### Dependence of the band gap of Al2GaAs2P (P3m1) on biaxial strain in the (0001) plane

For Al2GaAs2P (P3m1), the biaxial strain in the (0001) plane yielding a band gap of 1.24 eV to within 0.02 eV is sought. rSCAN calculations with GPAW are used for this purpose. Only the settings 0, +0.75, +1.5 and +2.25 % were accessible to the calculations.

The search is started at 0 %, where 1.72 eV is obtained. The value from the first run at an extreme setting was found to be too high, which left settings on one side only. +1.5 % was taken next and gave 1.40 eV.

The target is estimated at roughly +2.25 % by a straight line through the last two points. The calculation is performed at the nearest available setting, +2.25 %, giving 1.24 eV. The target of 1.24 eV is thus met within the tolerance, and no further runs were required.